Picking a crystal with a given formation energy from crystals that contain calcium

Goal: among 12 crystals that contain calcium, find one whose formation energy is -3.066 eV/atom, allowing 0.100 eV/atom either way. We run PBEsol in Quantum ESPRESSO for one candidate at a time. Earlier calculations give the volume per atom for each candidate:

| candidate | structure | volume per atom (Å³) |
|---|---|---|
| CaMgAsBr | Pmm2 | 31.630 |
| CaZrHfPbO6 | I-4 | 13.312 |
| Ca2HfO4 | I4/mmm | 14.016 |
| CaHfCd4Sb4 | P2/m | 26.150 |
| BaCaCu4O4 | I-4m2 | 14.694 |
| Ca2Zn2SO3 | Pmm2 | 13.729 |
| Sr2CaMoO6 | Fm-3m | 13.800 |
| RbCaI3 | Pnma | 40.298 |
| Ca3Hf4SnO12 | Im-3 | 12.957 |
| CaCu2Sb2 | P-3m1 | 22.250 |
| Ca2ScNbO6 | Pmm2 | 13.086 |
| CaClF | P4/nmm | 16.644 |

In earlier results for crystals that contain calcium, the crystals with a higher formation energy were mostly the ones with a larger volume per atom, so we use the volume per atom to guide the search. The first candidate is Ca3Hf4SnO12, and its formation energy comes out as -3.238 eV/atom. Since that falls short, we go for a larger volume per atom. BaCaCu4O4, with a volume per atom of 14.694 Å³, gives -1.369 eV/atom. A linear estimate based on the last two results lands at a volume per atom of about 13.117 Å³. The nearest remaining candidate, Ca2ScNbO6 (13.086 Å³), gives -3.111 eV/atom. This crystal meets the target of -3.066 eV/atom within the tolerance, and the search ends.